Search over 10 crystals that contain selenium for a band gap of 0.823 eV, within 0.040 eV. One PBE+D3 calculation per candidate, run in CP2K. All geometries come from a prior relaxation with PBE. The table lists the mean atomic mass, known beforehand, for each candidate.

```
candidate           mean atomic mass (u)
Zn4CdSe5 (I-4m2)                    76.9
BaSeS (Cc)                          82.8
ZnCdSe2 (P-4m2)                     83.9
KNa3Se2 (C2/m)                      44.3
Zn3CdSe4 (Pmm2)                     78.1
Zn2Cd2Te3Se (Fmm2)                 102.2
InCuSe2 (I-42d)                     84.1
AlGaIn2Se6 (P-6m2)                  80.0
Cd5Te2Se2S (R3m)                   100.7
CuPb4Se4S4 (R3m)                   102.8
```

For crystals that contain selenium, earlier results link mean atomic mass and band gap: where the mean atomic mass is higher, the band gap is mostly smaller. This sets the order of the search.

First candidate: ZnCdSe2, band gap 0.666 eV. Too low, so a crystal with a lower mean atomic mass is next: Zn3CdSe4 (mean atomic mass 78.1 u). It gives 0.849 eV. This crystal is the one that was looked for, and the search ends.